Which share of Te replaced by S brings the mean nearest-neighbour distance of PtTe2 (single layer) to 2.4587 Å within 0.0200 Å? PBE runs in VASP decide it. Only 0, 37.5, 50, 75 and 100 % are available as settings.

Beginning at 37.5 %: 2.5254 Å. The result is too high. To find the direction, a run at 50 % follows: 2.4966 Å.

A straight line through the last two results points to about 66 %. 75 % is the nearest setting and gives 2.4478 Å. The target of 2.4587 Å is met within tolerance, so the search stops here.

Each run made so far appears below, in the order it was made.

| share replaced (%) | mean nearest-neighbour distance (Å) |
|---|---|
| 37.5 | 2.5254 |
| 50 | 2.4966 |
| 75 | 2.4478 |